### Finding the biaxial strain in the (100) plane that gives FeSe2 (Pnnm) a chosen in-plane stress

The aim is to find the biaxial strain in the (100) plane that brings the in-plane stress of FeSe2 (Pnnm) to 3.4 GPa, to within 0.7 GPa. Calculations use PBEsol in CP2K. We can run at -2.4, -1.2, +1.2 and +2.4 % only.

Starting at -1.2 %, the calculation yields -3.7 GPa. So far the result is too low. Given that more stretching needs more tensile stress, +2.4 % is the natural next step, and it gives 6.4 GPa. The linear estimate from the last two runs is about +1.3 %. At +1.2 %, the nearest setting available, the result is 3.3 GPa. That is close enough to the target of 3.4 GPa, and the search stops here.